Calculations with PET-OMAD-S in UPET are used to find the biaxial strain in the (001) plane at which the density of Mg3Zn3Se5S (Cm) equals 4.004 g/cm³ within 0.006 g/cm³. Only the settings 0, +0.75, +1.5 and +2.25 % are available for calculation, and no values in between can be run.

Starting at 0 %, the result is 4.081 g/cm³. It is known that stretching a crystal usually lowers its density. Because the current value is too high, the next run used +0.75 % and obtained 4.042 g/cm³.

Drawing a straight line through the last two results puts the target near +1.48 %. The run at +1.5 %, the nearest setting, gives 4.004 g/cm³. This is within the tolerance. The search is complete after three runs.

Taken together, the runs form the sequence shown in the table below, from first to last.

```
strain (%)  density (g/cm³)
0                     4.081
0.75                  4.042
1.5                   4.004
```